Crystals that contain selenium selected by maximum zone-centre phonon frequency without LO shift

Which of 9 crystals that contain selenium has a maximum zone-centre phonon frequency without LO shift of 1241.6 cm⁻¹, to within 6.0 cm⁻¹? The maximum zone-centre phonon frequency without LO shift is obtained candidate by candidate from optB88-vdW calculations in VASP 6.6.1. Values of mean nearest-neighbour distance for the candidates, obtained in earlier calculations, are collected in the table below.

| candidate | mean nearest-neighbour distance (Å) |
|---|---|
| Bi2Se3 (R-3m) | 2.93 |
| HfSe2 (CdI2 type) | 2.69 |
| Se2C (rutile) | 1.71 |
| Pb3SeS2 (P-3m1) | 3.01 |
| Cu2Se (Pn-3m) | 2.27 |
| Sb2Se3 (R-3m) | 2.87 |
| RuSe2 (Pa-3) | 2.50 |
| PbSe (rock salt) | 3.10 |
| NaLuSe2 (R-3m) | 2.87 |

In earlier work on crystals that contain selenium, crystals with a larger mean nearest-neighbour distance were mostly found to have a lower maximum zone-centre phonon frequency without LO shift. The search uses this tendency to select candidates. Calculated first, PbSe has a maximum zone-centre phonon frequency without LO shift of 44.4 cm⁻¹. As the result falls short of the target, the next candidate has a smaller mean nearest-neighbour distance. This is Se2C, at 1.71 Å, which gives 1239.9 cm⁻¹. This crystal is therefore the one sought, and the search ends.